This section determines the share of P replaced by Se that brings the lattice parameter c of GaIn3P4 (Amm2) to 11.776 Å, to within 0.020 Å, using PBE as implemented in SIESTA 5.4.2. Calculations are available only at the settings 0, 6.25, 12.5 and 25 %.

At 6.25 %, the first calculation yields 11.845 Å. Since the result is too high and its dependence on the setting is not yet known, a second calculation is made at 0 %, giving 11.775 Å. At 0 %, the value of 11.775 Å lies within the tolerance, so 0 % is the answer. In total, two runs were needed. If the results are interpolated, the setting that gives exactly 11.776 Å is about 0.09 %.